## Screening crystals that contain tin by net spin moment per atom

Which of 12 crystals that contain tin has a net spin moment per atom of 1.68 μB, within 0.10 μB? We calculated the net spin moment per atom one candidate at a time with PBE+U in VASP.

The table below lists the volume per atom of each candidate, as known from earlier calculations.

```json
[
  {"candidate": "MnFe3SnO7 (P6_3)", "volume per atom (Å³)": 12.1},
  {"candidate": "MnSnBO4 (Pnma)", "volume per atom (Å³)": 13.2},
  {"candidate": "LiV2SnF9 (C2/c)", "volume per atom (Å³)": 14.0},
  {"candidate": "GdRuSn (Pnma)", "volume per atom (Å³)": 22.2},
  {"candidate": "Gd3Ru6Sn2B2 (P-62m)", "volume per atom (Å³)": 18.3},
  {"candidate": "Ni4Sn2As2O13 (Imm2)", "volume per atom (Å³)": 11.3},
  {"candidate": "Mn2Sn2PbO8 (C2)", "volume per atom (Å³)": 16.1},
  {"candidate": "EuPtSn (Pnma)", "volume per atom (Å³)": 24.4},
  {"candidate": "Eu3GaSn2Sb (Cmce)", "volume per atom (Å³)": 34.0},
  {"candidate": "V2SnO5 (Cmc2_1)", "volume per atom (Å³)": 11.4},
  {"candidate": "Gd3CuSnS7 (P6_3)", "volume per atom (Å³)": 22.1},
  {"candidate": "Mn2Sn4Sb2O13 (Imm2)", "volume per atom (Å³)": 13.3}
]
```

Earlier results for crystals that contain tin show that those with a larger volume per atom mostly have a larger net spin moment per atom, which guides the choice among these candidates.

The first candidate is Ni4Sn2As2O13, whose net spin moment per atom comes out as 0.00 μB. This is too low, so we turned to a crystal with a larger volume per atom: Gd3CuSnS7, whose volume per atom is 22.1 Å³, gives 1.75 μB. The result falls within the tolerance, so this is the crystal the search was looking for.